The target is a bulk modulus of 288 GPa, within 20 GPa. There are 13 elemental crystals to choose from. Candidates are calculated one by one, using PET-OMat-S in UPET.

We start from known values. Earlier calculations give the mean nearest-neighbour distance of all candidates, listed here.

```
candidate	structure	mean nearest-neighbour distance (Å)
Gd	hcp	3.558
Sn	diamond	2.881
Hf	fcc	3.164
C	diamond	1.548
Sr	bcc	4.119
Ge	Cmcm	2.483
Au	P6_3/mmc	2.919
Be	hcp	2.204
Zr	hcp	3.182
Al	hcp	2.823
Si	Ia-3	2.342
C	P6_3/mmc	1.544
As	Pm-3m	2.731
```

The choice is guided by earlier results. In elemental crystals, the mean nearest-neighbour distance and the bulk modulus mostly move in opposite directions. A larger mean nearest-neighbour distance points to a lower bulk modulus.

The search begins with As. The bulk modulus is 78 GPa.

Too low. The next candidate needs a smaller mean nearest-neighbour distance. That is C (diamond), at 1.548 Å. Its result is 424 GPa.

A linear estimate from the last two results gives a mean nearest-neighbour distance of about 2.013 Å. Be is nearest among those left. Its mean nearest-neighbour distance is 2.204 Å, and it gives 120 GPa.

Consider where the search now stands. Judging by the results and the search rule, the wanted mean nearest-neighbour distance lies between 1.548 Å and 2.204 Å. Every candidate still untried falls outside this interval. The best result so far is that of C (diamond). It reached 424 GPa. The search therefore closes without a match.